At which biaxial strain in the (001) plane does the mean nearest-neighbour distance of FeCo4Pt3 (I4/mmm) come to 2.571 Å, within 0.002 Å? Calculations with EAM in LAMMPS answer this. Runs are available only at the following settings: 0, +1, +2 and +3 %.

At 0 %, the starting point, the result is 2.574 Å.

A first run at the edge of the range gave too high a value. There is nothing further out to try, so the search moves inward to +2 %, which yields 2.556 Å.

The target sits between what 0 % and +2 % give, so the run at +1 % comes next and yields 2.565 Å.

Between 0 % and +1 % there is no available setting, and neither of them comes within the tolerance of the target. The target, 2.571 Å, still lies between their two results. The closer of the pair is 0 %, at 2.574 Å, and a straight-line estimate places the target at about +0.3 %.